Question: at which pressure does the mean nearest-neighbour distance of Al3NiPt (P3m1) reach 2.42 Å, within 0.01 Å? Calculations with CHGNet 0.3.0 in the chgnet package answer it. Only the following settings are available: 0, 4, 8, 12 and 16 GPa.

A first calculation at 0 GPa yields 2.47 Å. Because pressure usually brings the atoms closer together and the current value is too high, the next setting to try is 8 GPa. This yields 2.42 Å. This lies within the tolerance. The search ends.